# Which of the crystals that contain indium has the minimum direct gap I want?

The task: find among 12 crystals that contain indium one whose minimum direct gap is 2.252 eV, within 0.100 eV. I worked through the candidates one at a time with PBE0@PBE in GPAW 26.7.0. All structures were first relaxed with r2SCAN, and the calculations start from those. The mean atomic mass is already known for all candidates, as listed here:

\begin{tabular}{lr}
\hline
candidate & mean atomic mass (u) \\
\hline
In2BAsP2 (Imm2) & 62.9 \\
ZnAlInO4 (Imma) & 38.7 \\
AlIn2N3 (Imm2) & 49.8 \\
AlIn2AsP2 (Cm) & 65.6 \\
AlGaInP3 (Cm) & 50.7 \\
AlIn3N4 (Pm) & 53.4 \\
KNa2InF6 (Fm-3m) & 31.4 \\
InAlSb2 (P3m1) & 96.3 \\
LiInS2 (I-42d) & 46.5 \\
NaInSe2 (R-3m) & 73.9 \\
AlIn2SbP2 (Imm2) & 73.4 \\
InI (Cmcm) & 120.9 \\
\hline
\end{tabular}

For crystals that contain indium, earlier results show a clear tendency: a higher mean atomic mass mostly comes with a smaller minimum direct gap. I let this guide the choice. The search opens with AlIn2SbP2, whose minimum direct gap turns out to be 1.598 eV. Falling short of the target, I turned to a crystal with a lower mean atomic mass, AlIn2AsP2 at 65.6 u. It gives 2.312 eV. So this is the crystal the search was meant to find.